Finding the biaxial strain in the (11-20) plane that gives NiPt (P3m1) the wanted mean nearest-neighbour distance

For NiPt (P3m1), we search for the biaxial strain in the (11-20) plane that gives a mean nearest-neighbour distance of 2.552 Å within 0.004 Å, calculating each setting with PET-OMat-S in UPET. Keep in mind that calculations are available only at -1.6, -0.8, 0, +0.8 and +1.6 %, so the answer has to be one of these settings.

A first run at +0.8 % gives 2.573 Å. So far the result is too high. Recall that stretching a crystal usually moves its atoms apart. Following that, we try 0 % next and obtain 2.562 Å.

From the last two runs, a linear estimate gives roughly -0.73 %. The closest available choice is -0.8 %, where we find 2.544 Å. Neither -0.8 % nor 0 % gives a result within the tolerance, although the target of 2.552 Å lies between them and they are adjacent settings. The closest result is the one for -0.8 %, namely 2.544 Å. A straight-line estimate between the two places the target at about -0.44 %.